Among 9 films with (010) faces that contain oxygen, one with an ionisation energy of 5.8 eV, within 0.2 eV, was sought by calculating candidates in sequence with the unnamed plane-wave code and r2SCAN. Earlier calculations provide the following values of the mean nearest-neighbour distance for the candidates.

```
candidate,crystal structure,film,mean nearest-neighbour distance (Å)
Si2N2O(010),Cmc2_1,11.0 Å,1.646
SnSiO4(010),Cmmm,6.5 Å,1.839
TiRuO4(010),Cmmm,6.6 Å,1.877
SrW2O6(010),C2/m,8.8 Å,1.917
Ta2O5(010),Pmmn,6.6 Å,1.919
TaGaO4(010),P2/c,11.2 Å,1.895
Cs2CuAuO2(010),C2/m,5.8 Å,2.190
Na2LiRh3O6(010),C2/m,9.4 Å,2.055
HfO2(010),Pnma,9.9 Å,2.065
```

In earlier results for films with (010) faces that contain oxygen, those with a larger mean nearest-neighbour distance mostly had a lower ionisation energy. I relied on this when choosing the next candidate.

1. I began with Si2N2O(010), which gave 6.8 eV.
2. The value was too high. TiRuO4(010) has a larger mean nearest-neighbour distance (1.877 Å) and gave 5.7 eV.

Its value matches the target of 5.8 eV within the tolerance, so this is the crystal I was looking for.